Among 15 crystals that contain aluminium, one with a minimum direct gap of 2.42 eV, within 0.20 eV, is sought. Candidates are calculated one at a time with WC in SIESTA. Geometries come from a prior relaxation with r2SCAN.

The mean atomic mass of each candidate is already known:

| candidate | structure | mean atomic mass (u) |
|---|---|---|
| Al2Ga2InN5 | R3m | 38 |
| YAlN2 | C2/m | 36 |
| AlGaInAs3 | Imm2 | 73 |
| AlGa3As2P2 | R3m | 56 |
| YAlGaN3 | Imm2 | 38 |
| AlGaIn2P4 | R3m | 56 |
| AlIn2AsN4 | I-4 | 48 |
| YAlO3 | R-3c | 33 |
| BaAlBO3F2 | P-62c | 33 |
| AlGaIn2As4 | Cm | 78 |
| KHf2AlO6 | Amm2 | 52 |
| Al3Ga3AsP5 | P3m1 | 43 |
| Sc2AlInN4 | Cmmm | 36 |
| ScNb2AlO8 | C222 | 32 |
| Al3GaO6 | R-3 | 25 |

In earlier results for crystals that contain aluminium, the minimum direct gap is mostly smaller where the mean atomic mass is higher. Candidates are chosen accordingly.

1. The search starts with AlGaIn2P4, whose minimum direct gap comes out as 0.96 eV.
2. Too low. Next is Al3Ga3AsP5, whose mean atomic mass is lower at 43 u, giving 1.42 eV.
3. Since the value is too low, the search moves to a lower mean atomic mass: YAlN2 (36 u), giving 1.54 eV.
4. The result is too low, so ScNb2AlO8 follows, with a lower mean atomic mass of 32 u. It yields 1.80 eV.
5. This is too low, so a crystal with a lower mean atomic mass comes next: Al3GaO6, with 25 u. It gives 4.90 eV.

Search ended without a match after five runs. From the results and the search rule, the wanted crystal should have a mean atomic mass between 25 u and 32 u, but no untried candidate falls in that range. Closest result: ScNb2AlO8, at 1.80 eV.